# Which pressure gives the target mean nearest-neighbour distance for Sr2Hf2TeO5 (I422)

To find out which pressure brought the mean nearest-neighbour distance of Sr2Hf2TeO5 (I422) to 2.3098 Å (within 0.0010 Å), I did a series of calculations in VASP with r2SCAN. The calculations could only be run at 0, 2, 4 and 6 GPa.

The starting point was 0 GPa, and the run there gave 2.3370 Å. With the result too high, I used the fact that pressure usually brings the atoms closer together to pick the side of the next step. 4 GPa gave 2.3181 Å. From a linear estimate based on the last two runs, the target lay at about 5.8 GPa. I used 6 GPa, the nearest setting available, and got 2.3095 Å. The result was within the tolerance, which ended the search after three runs.

The table below lists every run from above, in the order it was made.

```
pressure (GPa)  mean nearest-neighbour distance (Å)
0                                            2.3370
4                                            2.3181
6                                            2.3095
```